Here is how I searched 9 crystals that contain calcium for a Debye temperature of 324.1 K, within 10.0 K. The runs used PBEsol in VASP, one candidate at a time.

From earlier calculations, the candidates have the following mean nearest-neighbour distances.

```
candidate,structure,mean nearest-neighbour distance (Å)
CaCdO2,P-4m2,2.2129
CaBiAsO6,P312,1.9509
CaZn3O4,I-42m,2.0065
BaCa2AsP,P4mm,2.8427
SrCa,P4/mmm,4.0055
CaY2Te3Se,Pm,2.9532
SrCa3S4,Pm-3m,2.8676
Ca2TiSiO6,P4/mmm,1.9638
CaY2Te2Se2,P2/m,2.8842
```

Earlier results for crystals that contain calcium show that those with a larger mean nearest-neighbour distance mostly have a lower Debye temperature. I used that to pick the next candidate.

1. I started with CaBiAsO6, which gave 407.7 K.
2. Too high. Next was CaCdO2, with a larger mean nearest-neighbour distance of 2.2129 Å. The result was 238.6 K.
3. A straight line through the last two results puts the target at a mean nearest-neighbour distance of about 2.0804 Å. Of those left, CaZn3O4 comes nearest, at 2.0065 Å. It gave 352.0 K.

The search came up empty after three runs. For a target of 324.1 K, the results and the search rule say the mean nearest-neighbour distance should lie between 2.0065 Å and 2.2129 Å. No untried candidate does. CaZn3O4 was the closest, at 352.0 K.